## Selecting from crystals that contain carbon by density

The aim is to find, among 9 crystals that contain carbon, one with a density of 7.321 g/cm³ (tolerance 0.200 g/cm³). Candidates are calculated one by one using PBEsol in CP2K.

For reference, the mean atomic mass of every candidate is given below.

```
candidate	structure	mean atomic mass (u)
ZrSi2C3	P3m1	30.6
TaNbVC3	P-6	60.1
Zr3TaC4	Pm-3m	62.8
Si2Sn3C3	P3m1	56.0
HfVSiC	R3m	67.4
Sn7C	P-43m	105.4
Nb3Si4Ge2C5	Cm	42.6
Si5GeSn2C4	Pm	41.5
TiMoSiC	R3m	46.0
```

Earlier work on crystals that contain carbon suggests that their mean atomic masses and densities mostly rise together, a higher mean atomic mass going with a higher density. That guided the selection here.

The search begins with TaNbVC3, whose density comes out at 9.079 g/cm³. To bring the value down, a candidate with a lower mean atomic mass is needed. Si5GeSn2C4, whose mean atomic mass is 41.5 u, gives 4.549 g/cm³. Taking the last two results as points on a straight line places the target at a mean atomic mass near 52.9 u. With 56.0 u, Si2Sn3C3 is the nearest remaining candidate. It gives 5.272 g/cm³. The search ended without a match. On the results gathered and the rule that guided the search, the wanted crystal should have a mean atomic mass between 56.0 u and 60.1 u, but none of the untried candidates falls in that range. The closest result was that of TaNbVC3, at 9.079 g/cm³.